**Search for the share of Ni replaced by Ru that gives NiSi2 (fluorite) the wanted density**

For NiSi2 (fluorite), the share of Ni replaced by Ru was sought at which the calculated density equals 4.73 g/cm³ within 0.05 g/cm³. All runs used PBE in the unnamed code. Runs are restricted to 0, 25, 50, 75 and 100 %.

At 25 %, the initial value is 5.02 g/cm³. A second run at 0 % is needed, since the first value lies above the target and says nothing about the direction. It returns 4.71 g/cm³. The result meets the target of 4.73 g/cm³ within the tolerance, which ends the search. Between the runs, interpolation gives about 1.6 % as the setting for exactly 4.73 g/cm³.